### Selecting from films with (11-20) faces that contain phosphorus by work function

Which of 12 films with (11-20) faces that contain phosphorus has a work function of 4.56 eV, within 0.04 eV? The work function is calculated for one candidate at a time with PBEsol in VASP.

The mean nearest-neighbour distance of each candidate is known from earlier calculations and is listed below.

| candidate | crystal structure | film | mean nearest-neighbour distance (Å) |
|---|---|---|---|
| In2SbP(11-20) | R-3m | 7.9 Å | 2.718 |
| TaP(11-20) | WC type | 11.5 Å | 2.488 |
| GaBP2(11-20) | R3m | 5.3 Å | 2.033 |
| ZnPbPN(11-20) | P3m1 | 5.7 Å | 2.105 |
| AsP(11-20) | R3m | 21.8 Å | 2.370 |
| Fe2Ni2AsP(11-20) | R-3m | 5.6 Å | 2.205 |
| CdGeP2(11-20) | R3m | 6.0 Å | 2.334 |
| B2PN(11-20) | R3m | 4.3 Å | 1.610 |
| Ni2AsP(11-20) | P-6m2 | 7.0 Å | 2.231 |
| AlIn2SbP2(11-20) | P-3m1 | 5.7 Å | 2.600 |
| LiCrPBr(11-20) | P3m1 | 3.5 Å | 2.387 |
| Hf2P2S(11-20) | P-3m1 | 5.6 Å | 2.414 |

Earlier results for films with (11-20) faces that contain phosphorus show that those with a larger mean nearest-neighbour distance mostly have a smaller work function. This relation guides the choice of the next candidate.

Calculation begins with AlIn2SbP2(11-20), which gives 4.43 eV.

Since the value falls short of the target, the next candidate has a smaller mean nearest-neighbour distance. This is TaP(11-20) (2.488 Å), which yields 4.22 eV.

TaP(11-20) does not follow the expected trend: its result lies further from the target. This shows that mean nearest-neighbour distance is not all that counts. The search continues. Since the value falls short of the target, the next candidate has a smaller mean nearest-neighbour distance. This is Fe2Ni2AsP(11-20) (2.205 Å), which yields 4.56 eV.

Since the value is sufficiently close to the target of 4.56 eV, this is the crystal that was being looked for. The search required three runs.